**Finding the strain along [0001] under uniaxial stress at which GaAlN2 (P3m1) reaches a set maximum zone-centre phonon frequency without LO shift**

Using PBEsol in VASP, runs at several settings of strain along [0001] under uniaxial stress are made until the maximum zone-centre phonon frequency without LO shift of GaAlN2 (P3m1) lies within 2.0 cm⁻¹ of 669.2 cm⁻¹. At settings other than 0, +1, +2 and +3 %, no runs are possible.

Starting at 0 %, the result is 699.4 cm⁻¹. Result of the first run: too high, at an extreme setting. That leaves the settings on one side only. Next: +1 %, which gives 689.6 cm⁻¹. Drawing a straight line through the last two results puts the target at about +3.1 %, so +3 % is run next and gives 668.8 cm⁻¹. Since this lies within the tolerance of the target value, no further runs are needed.

All runs described above are listed below in the order in which they were made.

| strain (%) | max. phonon at Γ, no LO shift (cm⁻¹) |
|---|---|
| 0 | 699.4 |
| 1 | 689.6 |
| 3 | 668.8 |